Which strain along [100] under uniaxial stress brings the uniaxial stress of ZrHfO4 (P2_1/m) to 1.59 GPa, within 0.30 GPa, can be answered with PBEsol calculations in VASP, and that is what was done here. We can run the calculation at -1, -0.5, +0.5 and +1 % and at no other setting.

Starting at +1 %, the calculation yields 2.96 GPa.

At this point the result is too high. We know that more stretching needs more tensile stress, so the search moves to −0.5 %, and that run gives −1.59 GPa.

A straight line through the last two runs reaches the target at about +0.55 %. The nearest available setting is +0.5 %, which gives 1.51 GPa.

That is within the tolerance of the target, so the search stops here.